Runs with PBE in the unnamed plane-wave code are used to find the biaxial strain in the (001) plane at which Pb3Se2S (Immm) has a mean nearest-neighbour distance of 3.057 Å, to within 0.002 Å. Calculations are available only at the following settings: -1.2, 0, +1.2 and +2.4 %.

Starting at 0 %, the result is 3.047 Å. The next run uses +1.2 % and gives 3.058 Å. This choice follows from the value so far being too low, since stretching a crystal usually moves its atoms apart. As this falls within the tolerance, the search is complete.